Calculations with PBEsol in VASP are used to locate the strain along [0001] under uniaxial stress at which the density of ScGaO3 (R3c) reaches 5.145 g/cm³ to within 0.004 g/cm³. Runs are limited to -3, -2, -1 and 0 %, and no intermediate settings are available.

The first run, at 0 %, gives 5.089 g/cm³. Physically, stretching a crystal usually lowers its density. As the value so far is too low, the next run was made with −2 %, which yields 5.144 g/cm³. This agrees with the target of 5.145 g/cm³ within the tolerance, and the search ends after two runs.